To find the biaxial strain in the (0001) plane at which the mean nearest-neighbour distance of Li2ZrTeO6 (R3) comes to 1.986 Å (within 0.001 Å), I did a series of PBE calculations with the unnamed plane-wave code. Runs are possible at -1.6, -0.8, 0, +0.8 and +1.6 % and at no setting in between.

The first run, at +0.8 %, gave 1.979 Å.
With the current value too low, and given that stretching a crystal usually moves its atoms apart, the sensible next step was +1.6 %. It produced 1.986 Å.
That was close enough, so the search ended after two runs.